**Finding the biaxial strain in the (0001) plane at which Ca3Ag3As2P (P-6) attains a chosen strain normal to the plane**

The aim here is to find at which biaxial strain in the (0001) plane the strain normal to the plane of Ca3Ag3As2P (P-6) comes to 1.81 %, within 0.20 %. I answer this with PBEsol calculations in VASP 6.6.1. Calculations can be carried out only at the following settings: -2.4, -1.2, +1.2 and +2.4 %.

I started the search at +2.4 %, which gave −1.74 %.
Given that a crystal that is stretched in a plane usually gets thinner across it, and that the value so far was too low, the appropriate next setting was −1.2 %. At this setting I found 0.91 %.
The last two runs, joined by a straight line, point to about −2.4 %. At −2.4 %, the closest available setting, I obtained 1.83 %.
The result agrees with the target within the tolerance, and the search was complete after three runs.